At what pressure does the volume per atom of Pt2Si (I4/mmm) reach 14.829 Å³, within 0.020 Å³? We answer this with PBEsol calculations in VASP 6.6.1. Pick from 0, 2.5, 5 and 7.5 GPa. Those are the only settings we can run.

Our first setting is 0 GPa. It gives 15.299 Å³. The last value was too high. Since pressure lowers the volume per atom, the right move is toward 2.5 GPa. The result there is 15.138 Å³. Using a straight line through the last two runs, we expect the target near 7.3 GPa. The closest setting is 7.5 GPa, and it gives 14.841 Å³. That falls within the tolerance. We are done after three runs.